Finding the pressure that gives Ba2ZrSnO6 (Fm-3m) a chosen band gap

For Ba2ZrSnO6 (Fm-3m), the band gap depends on pressure. Which value gives 6.36 eV, within 0.03 eV? HSE06@PBE calculations in GPAW decide. The geometry was not relaxed here. That step used PBEsol beforehand. We may pick from 0, 2, 4, 6 and 8 GPa. No other setting can be run.

The first run, at 0 GPa, gives 6.06 eV. At the end of the range, the first run gave a value that is too low. That leaves settings on one side only. Next is 2 GPa, which gives 6.22 eV. A straight line through the last two runs reaches the target near 3.8 GPa. The closest available setting is 4 GPa. It gives 6.37 eV. That is close enough to 6.36 eV. The search stops after three runs.